The aim is to find, among 11 crystals of space group P-3m1, a crystal whose maximum zone-centre phonon frequency without LO shift is 258.7 cm⁻¹, to within 20.0 cm⁻¹. Candidates are calculated one after the other using PET-OMat-S in UPET. Here are the candidates together with their bulk modulus, as found in earlier calculations.

```
candidate   bulk modulus (GPa)
Ti4BS2N                 162.03
Mg3Sb2                   42.13
FeCo3                   133.35
BaSrIn4As4               40.66
Al6CoCu2                 97.83
FeNi5                   175.13
Al2Co                   115.93
CaMn3Te4                 37.26
Lu2MgC2                 111.68
Ni5Te8                   60.06
V7WN8                   325.53
```

Earlier results for crystals of space group P-3m1 show that those with a higher bulk modulus mostly have a higher maximum zone-centre phonon frequency without LO shift, which helps guide the choice.

Starting with Ti4BS2N, the calculation gives 608.2 cm⁻¹.

That is too high, so the next candidate has a lower bulk modulus: CaMn3Te4, with 37.26 GPa. It gives 205.8 cm⁻¹.

The last two results, joined by a straight line, suggest a bulk modulus of about 53.66 GPa. Next is therefore Ni5Te8, at 60.06 GPa, the nearest remaining candidate, giving 218.2 cm⁻¹.

A linear estimate based on the last two results gives a bulk modulus of about 134.53 GPa. Since FeCo3 is nearest among those left, at 133.35 GPa, it is calculated next and gives 271.7 cm⁻¹.

So this is the crystal in question, and the search stops after four runs.